The task was to determine the number of layers that brings the electron affinity of MoTe2 (P6_3/mmc) to 3.521 eV within 0.020 eV. I used HSE06@PBE in GPAW for this. All structures had first been relaxed with rev-vdW-DF2, and the calculations were made on those. The calculations can only be carried out at 1, 2, 3 and 4 layers, so the answer is limited to these settings.

The starting point was 1 layer, where the result was 3.311 eV. 3 layers was tried next, because the first run, made at the end of the range of settings, gave a value that was too low and left candidates on one side only. It gave 3.609 eV. The target therefore lies between the results at 1 layer and 3 layers, so the next run was at 2 layers, between the two. It gave 3.525 eV. With this result the target is met within the tolerance, after three runs.